### Searching among crystals of four elements for a given minimum direct gap

Here we search 16 crystals of four elements for a minimum direct gap of 1.209 eV, allowing 0.200 eV either way. Every calculation is an MS2 run in GPAW, made for one candidate before moving on. Before these calculations were made, each structure was relaxed using PBEsol. The mean atomic mass of each candidate is already known and is given in the table below.

\begin{tabular}{lrr}
\hline
candidate & structure & mean atomic mass (u) \\
\hline
AlGaIn2S6 & R3 & 51.87 \\
Al2Cu2SeS3 & C2 & 44.53 \\
TiPbSeO2 & P4mm & 73.21 \\
KScTi2O6 & P4/mmm & 27.58 \\
Sc2SiGeO7 & Cm & 27.51 \\
Sc2AlInN4 & P4/mmm & 35.97 \\
NaLiHgTe2 & P-4m2 & 97.14 \\
Ga2SiGeO7 & Cm & 32.01 \\
ZnCd2Te2Se & P3m1 & 104.06 \\
HfFe2MoSb2 & R3m & 104.94 \\
CaMgAsI & Pmm2 & 66.55 \\
BaGa2Si2O8 & P-3 & 35.46 \\
TiPbTeO2 & P4mm & 82.93 \\
Al2B2PN3 & Pm & 18.57 \\
KNa2IrF6 & Fm-3m & 39.13 \\
Si3Ge5SnPb & P1 & 77.33 \\
\hline
\end{tabular}

Earlier results for crystals of four elements show that those with a higher mean atomic mass mostly have a smaller minimum direct gap. We use this to guide the choice. Take ZnCd2Te2Se first. Its calculated minimum direct gap is 0.429 eV. That is too low, so we turn to a crystal with a lower mean atomic mass: TiPbTeO2, whose mean atomic mass is 82.93 u. It gives 0.775 eV. From a linear estimate, a mean atomic mass of about 56.43 u should hit the target. Of the remaining crystals, AlGaIn2S6 is closest at 51.87 u, and its result is 1.625 eV. A straight line through the last two results puts the target at a mean atomic mass of about 67.07 u. Of the candidates left, CaMgAsI (66.55 u) comes nearest, and it gives 1.767 eV. Contrary to the rule of thumb, CaMgAsI takes us further from the target. Clearly the mean atomic mass does not settle the matter alone, and we continue. To bring the value down, we move to Si3Ge5SnPb, whose mean atomic mass of 77.33 u is higher. Its result is 0.831 eV. Drawing a straight line through the two most recent results, we expect the target near a mean atomic mass of 72.98 u. The closest remaining candidate is TiPbSeO2, at 73.21 u, which yields 1.310 eV. That matches the target of 1.209 eV, so this crystal is the one sought.